The question is which of 9 crystals that contain hafnium has a density of 12.2 g/cm³, to within 0.2 g/cm³. We answer it with SCAN calculations in VASP 6.6.1, one candidate at a time. We list the known mean atomic mass of all candidates below.

```
candidate,structure,mean atomic mass (u)
HfTaSi,P4/nmm,129.2
HfTa,P4/mmm,179.7
Hf2Al3Rh,R-3m,90.1
HfTiSi2,Pmmm,70.6
HfTiSiC,Pmn2_1,66.6
HfTiAl4,F-43m,55.7
ZrHfNi2Sn2,R3m,104.1
ZrHf5C3N3,Cm,88.5
ZrHfSe4,P-4m2,97.6
```

Among crystals that contain hafnium, a higher mean atomic mass mostly goes with a higher density in earlier results. We use this trend to choose the next candidate.

Starting with HfTa, we find a density of 15.4 g/cm³.

Since the result is too high, the next candidate has a lower mean atomic mass. For HfTaSi (129.2 u), we obtain 12.3 g/cm³.

This crystal is the one sought, and the search ends.